My question here is which of 15 crystals of space group P6_3mc reaches an elastic constant C11 of 51.53 GPa, with a tolerance of 5.00 GPa. I answered it by calculating candidates one after another with rev-vdW-DF2 in VASP 6.6.1. From earlier calculations, the mean nearest-neighbour distance of each candidate is already known. I list these values in the following table.

```
candidate  mean nearest-neighbour distance (Å)
MoTeS                                   2.5292
LaTeCl                                  3.0125
WTeS                                    2.5346
MoTeSe                                  2.6103
SnSe                                    2.7612
ZrS2                                    2.5658
In2TeSe                                 2.7685
PbSe                                    2.8298
Al2TeSe                                 2.5656
NbTeSe                                  2.6729
GeSe                                    2.5770
ReTeS                                   2.5115
Ga2TeSe                                 2.5227
TiS2                                    2.4195
PtS2                                    2.3998
```

My choice is guided by earlier results for crystals of space group P6_3mc, in which those with a larger mean nearest-neighbour distance mostly show a lower elastic constant C11. A first calculation, for ReTeS, gives 127.56 GPa. As the value is too high, I went on to In2TeSe, whose mean nearest-neighbour distance of 2.7685 Å is larger. The calculation gives 52.49 GPa. With this, I have found the crystal sought. The search took two runs.